This search varies the strain along [0001] under uniaxial stress for Ti3AlC2 (P6_3/mmc). The target volume per atom is 13.04 Å³, within 0.02 Å³. Each run is a calculation with PBE in GPAW. Only the settings -1.5, 0, +1.5 and +3 % can be computed.

At 0 %, the first run gives 12.78 Å³. Result so far: too low. From physics, stretching a crystal usually gives it more volume. The search therefore continues with +1.5 %, which gives 12.91 Å³. A straight line through the last two runs reaches the target at about +3.0 %. The nearest available setting is +3 %. It gives 13.04 Å³. This lies within the tolerance. The search is complete after three runs.